The aim is to find the biaxial strain in the (100) plane at which Al4CuIrRu2 (Pmmm) attains a density of 8.648 g/cm³ (tolerance 0.010 g/cm³). Calculations with SevenNet-l3i5 in SevenNet are used to answer this. The admissible settings are limited to 0, +0.75, +1.5 and +2.25 %.

The run at 0 % returns 8.775 g/cm³. At this stage the result is too high. It is known that stretching a crystal usually lowers its density. The search therefore moves to +1.5 %, where the value is 8.647 g/cm³. At +1.5 %, the result of 8.647 g/cm³ lies within the tolerance, and the search ends after two runs.